Finding the pressure that gives LiNiO2 (R-3m) the right density

At what pressure does LiNiO2 (R-3m) arrive at a density of 4.960 g/cm³, give or take 0.010 g/cm³? The search below answers this with r2SCAN calculations in VASP 6.6.1. Runs are available at 0, 2, 4 and 8 GPa and at no other settings.

At 0 GPa, the opening run comes out at 4.894 g/cm³.

It is known that pressure raises the density. Since the value found so far is too low, the search shifts accordingly to 2 GPa, where the result is 4.961 g/cm³.

This is within the tolerance of the target value, so no further runs are needed.

Judging by interpolation between the runs, exactly 4.960 g/cm³ lies at around 1.97 GPa.